Which of 10 crystals of space group I4/mmm has a volume per atom of 14.9 Å³, within 0.9 Å³? We calculate the volume per atom one candidate at a time with PBE in VASP 6.6.1.

The mean atomic masses of the candidates, known in advance, are:

```
candidate,mean atomic mass (u)
VSi2,35.70
ScOs3,153.91
Al4GaRu2,54.26
Pt2I,172.35
Rb3Ba,98.43
Si4Ge,36.99
Ti3Se,55.64
Zr2PdC2,62.58
Sr2V,75.39
Nb,92.91
```

Earlier results for crystals of space group I4/mmm show that those with a higher mean atomic mass mostly have a larger volume per atom. This guides the choice of candidates.

We begin with VSi2, which gives 12.8 Å³. Since the value is below the target, we turn to Si4Ge, with a higher mean atomic mass of 36.99 u. It returns 15.6 Å³. That meets the target of 14.9 Å³ within the tolerance. The search ends here, after two runs.